Calculations with PBE+U in VASP are used to find the pressure at which the mean nearest-neighbour distance of BaSrCoNiO5 (Pmmm) matches 2.0499 Å, with a tolerance of 0.0020 Å. Runs were possible at 0, 2, 4 and 8 GPa only, and the discussion below is confined to these settings.

A first run is made at 2 GPa, yielding 2.0595 Å. At 4 GPa, the calculation gives 2.0510 Å. This setting was selected because the preceding value was too high and because pressure usually brings the atoms closer together. This is sufficiently close to the target value of 2.0499 Å, and the search ends here.